Tuning of the mean nearest-neighbour distance of Mo2Te3Se (Imm2) by biaxial strain in the (010) plane

For Mo2Te3Se (Imm2), the biaxial strain in the (010) plane giving a mean nearest-neighbour distance of 2.662 Å within 0.001 Å is located with rev-vdW-DF2 calculations in VASP. The settings available for runs are limited to -1, 0, +1 and +2 %.

Starting at 0 %, the result is 2.669 Å. It is known that stretching a crystal usually moves its atoms apart. With the current value too high, -1 % was therefore chosen next, and 2.662 Å was obtained. This is within the tolerance, and the search ends.